Screening films with (010) faces for a target ionisation energy

Among 10 films with (010) faces, we look for one whose ionisation energy is 5.042 eV, give or take 0.050 eV, using PBE in CP2K to calculate one candidate after another. These calculations start from structures that had already been relaxed with PBEsol. Earlier calculations supply one number per candidate, the band gap:

| candidate | crystal structure | film | band gap (eV) |
|---|---|---|---|
| Bi2Sb2Te5Se(010) | Cm | 6.4 Å | 0.169 |
| SrTaNO2(010) | Pmc2_1 | 23.0 Å | 1.427 |
| Al4AsP3(010) | Cm | 9.8 Å | 0.928 |
| Sc3InN4(010) | C2/m | 8.0 Å | 0.456 |
| Mg3Cd2O5(010) | Immm | 6.7 Å | 1.650 |
| Ti2GeSnO8(010) | Immm | 9.8 Å | 0.898 |
| Si2Ge2H(010) | – | 13 Å, H-capped, H at the surface | 0.531 |
| GaAl3N4(010) | Cm | 7.8 Å | 2.533 |
| Cd4Te2SeS(010) | Cm | 4.4 Å | 2.116 |
| ScGe2SbTe5(010) | Cm | 5.9 Å | 0.988 |

Earlier results for films with (010) faces show that those with a larger band gap mostly have a higher ionisation energy. This guides the choice of the next candidate. The search starts with GaAl3N4(010), whose ionisation energy turns out to be 5.669 eV. The result lies above the target. We move to a crystal with a smaller band gap, Cd4Te2SeS(010) (2.116 eV), and get 5.594 eV. The result is too high. Aiming lower, we pick a candidate with a smaller band gap, namely Mg3Cd2O5(010) with 1.650 eV, and obtain 5.047 eV. This is the crystal the search was looking for, found after three runs.